In search of the right biaxial strain in the (0001) plane: the effective hole mass of ZrNCl (R-3m)

At which biaxial strain in the (0001) plane does the effective hole mass of ZrNCl (R-3m) reach 0.87 mₑ, within 0.01 mₑ? Calculations with r2SCAN in VASP are used to answer this question. Relaxation of the crystal structures preceded these calculations and was carried out with r2SCAN+D3(BJ). Calculations are available only at the following settings: -4.5, -3, -1.5 and 0 %.

An initial run is made at 0 %, and it gives 0.96 mₑ. Since the first run already used an extreme setting and its result came out too high, there was no choice about the direction of the next step. That step was -3 %, with a result of 0.81 mₑ. On a linear estimate from the last two runs, the target lies near -1.8 %. The nearest setting on offer is -1.5 %, with a result of 0.88 mₑ. That is close enough to the target of 0.87 mₑ, so the search stops after three runs.

The following table summarises each of these runs in turn, from the first to the last.

| strain (%) | hole mass (mₑ) |
|---|---|
| 0 | 0.96 |
| -3 | 0.81 |
| -1.5 | 0.88 |